**Search among crystals that contain niobium for a crystal with a specified density of states near the Fermi level**

To identify a crystal with a density of states near the Fermi level of 0.73 states/eV per atom (tolerance 0.03 states/eV per atom) among 13 crystals that contain niobium, PBEsol calculations were run in the unnamed code for one candidate at a time.

Previously calculated values of the mean nearest-neighbour distance for the candidates are summarised below.

| candidate | mean nearest-neighbour distance (Å) |
|---|---|
| Ti2NbMoN4 (Cmmm) | 2.133 |
| NbAlRhW (P4mm) | 2.673 |
| Nb2Mo3 (C2/m) | 2.730 |
| Ta3NbC4 (P4/mmm) | 2.212 |
| NbSbS4 (Cmmm) | 2.463 |
| NbSi2 (P6_422) | 2.572 |
| Ti2TaNbW4 (P2/m) | 2.731 |
| HfTa2NbN4 (Pmm2) | 2.210 |
| NbGaN2 (P3m1) | 1.982 |
| TaNb2 (I4/mmm) | 2.828 |
| TiNb2Al (P4/mmm) | 2.796 |
| TaNbCN (P-6m2) | 2.214 |
| NbO2 (I4_1/amd) | 2.003 |

Candidates were selected using the trend found earlier for crystals that contain niobium: a larger mean nearest-neighbour distance mostly came with a higher density of states near the Fermi level. The initial candidate, TiNb2Al, gave a density of states near the Fermi level of 1.02 states/eV per atom. The result was too high, so a crystal with a smaller mean nearest-neighbour distance was chosen next: NbSi2, with a mean nearest-neighbour distance of 2.572 Å. It gave 0.39 states/eV per atom. Fitting a straight line to the last two points gave a mean nearest-neighbour distance of roughly 2.693 Å for the target. The candidate nearest to this, NbAlRhW (2.673 Å), gave 0.75 states/eV per atom. This matched the target of 0.73 states/eV per atom within the tolerance, so this crystal was the one being looked for.